Screening crystals that contain indium by estimated Vickers hardness

The search covers 13 crystals that contain indium. Target: an estimated Vickers hardness of 6.5 GPa, within 0.4 GPa. Each candidate is calculated in turn, with PET-MAD-S 1.6+D3(BJ) in UPET. The volume per atom of every candidate is known from earlier calculations. It is listed below.

| candidate | volume per atom (Å³) |
|---|---|
| AlGaIn4As6 (Cm) | 26.03 |
| Al3GaIn2N6 (P31m) | 12.06 |
| Ga3InSb4 (P3m1) | 29.90 |
| Ga3InSb4 (P-43m) | 29.91 |
| In6SbAsP4 (Cm) | 27.12 |
| In3SbAsP (Pm) | 29.01 |
| Al5InP6 (C222) | 21.01 |
| InN (wurtzite) | 15.40 |
| AlGa3In2As3P3 (P1) | 22.89 |
| AlGaIn2Sb4 (Cm) | 31.43 |
| AlIn3Sb2P2 (C2) | 28.20 |
| Ga2InSb3 (Imm2) | 30.31 |
| Al4GaInN6 (P1) | 11.23 |

Earlier results cover crystals that contain indium. In these, the estimated Vickers hardness is mostly lower where the volume per atom is larger. The search uses this as a guide. The search starts with Ga3InSb4 (P3m1). The result is 4.1 GPa. The value lies below the target. A candidate with a smaller volume per atom is needed. AlGaIn4As6, at 26.03 Å³, gives 4.5 GPa. The result is too low. Next is AlGa3In2As3P3, with a smaller volume per atom (22.89 Å³). It gives 5.8 GPa. Linear estimate for the volume per atom: about 21.20 Å³. Nearest remaining candidate: Al5InP6, at 21.01 Å³. Result: 6.6 GPa. This is the crystal sought. The search ends after four runs.